Matching a target minimum direct gap within crystals of space group P6_3mc

We ask which of 16 crystals of space group P6_3mc has a minimum direct gap of 6.35 eV, within 0.20 eV, and calculate the minimum direct gap one candidate at a time with HSE06@PBE in GPAW 26.7.0. The crystal structures stem from an earlier r2SCAN relaxation. The following table lists the mean atomic mass, known beforehand for every candidate.

\begin{tabular}{lr}
\hline
candidate & mean atomic mass (u) \\
\hline
SrSnO3 & 50.9 \\
K6ZnS4 & 38.9 \\
SiGeO4 & 27.5 \\
CsTaS3 & 82.0 \\
CdPbSeS & 107.7 \\
PbS & 119.6 \\
CdS & 72.2 \\
ZnPbSeS & 95.9 \\
SrGeO3 & 41.6 \\
Si2SnC3 & 35.2 \\
Si2GeC3 & 27.5 \\
Ga2InN3 & 49.4 \\
RbCdCl3 & 60.8 \\
RbCdI3 & 115.7 \\
SrPbO3 & 68.6 \\
MgS & 28.2 \\
\hline
\end{tabular}

Earlier results for crystals of space group P6_3mc show that those with a higher mean atomic mass mostly have a smaller minimum direct gap. This guides the choice of candidates. CdS comes first and gives 2.01 eV. Since the value lies below the target, we choose a lower mean atomic mass and calculate SiGeO4 (27.5 u), which gives 6.33 eV. The search therefore ends with this crystal after two runs.